Target: a minimum direct gap of 0.639 eV ± 0.010 eV for Sc4InN5 (Immm), by adjusting the biaxial strain in the (010) plane. Calculations: PBEsol, VASP. Structures come from an earlier relaxation with PBE. Runs are restricted to -1.6, -0.8, 0, +0.8 and +1.6 %, and no other settings can be requested.

The search begins at -0.8 %, with a result of 0.782 eV. That is too high, and one run does not show which way to go, so a second run is made at 0 %. It gives 0.732 eV.

A linear estimate from the last two points puts the target near +1.49 %. We run at +1.6 %, the closest setting, and get 0.638 eV. This matches the target of 0.639 eV within tolerance. The search stops after three runs.